We have 12 crystals that contain titanium and want one with a formation energy of -1.471 eV/atom, within 0.060 eV/atom. The formation energy is calculated for one candidate at a time, with PBE+D3(BJ) using VASP 6.6.1.

The table below lists the mean nearest-neighbour distance of each candidate, taken from earlier calculations.

```
candidate  structure  mean nearest-neighbour distance (Å)
TiTaSe2S2       P3m1                                 2.49
KYTiTaO6        P4mm                                 2.10
TiSnSe4       P2_1/m                                 2.59
HfTiSe3S          Pm                                 2.53
ZrHf2TiS8       P2/m                                 2.49
TiBeBi2O6       P4mm                                 1.89
Ti3TaTe8       P-3m1                                 2.76
TiBr2Cl2          P2                                 2.34
TiWMo2Se8         Pm                                 2.54
ZrTiCl8          P-1                                 2.33
HfTi2WS8       P-6m2                                 2.45
ZrTi2S6        P-3m1                                 2.46
```

The choice is guided by earlier results for crystals that contain titanium. In these, a larger mean nearest-neighbour distance mostly comes with a higher formation energy. The search starts with Ti3TaTe8, which gives -0.603 eV/atom. This is too high, so a crystal with a smaller mean nearest-neighbour distance comes next: HfTi2WS8, with 2.45 Å. It gives -1.197 eV/atom. A linear estimate from the two most recent results suggests a mean nearest-neighbour distance of roughly 2.31 Å. The closest candidate left is ZrTiCl8, at 2.33 Å, which yields -1.785 eV/atom. A straight line through the last two results puts the target at a mean nearest-neighbour distance of about 2.39 Å. Of the remaining candidates, TiBr2Cl2 comes nearest, with 2.34 Å, and gives -1.523 eV/atom. This matches the target within the tolerance, so this crystal is the one we were looking for.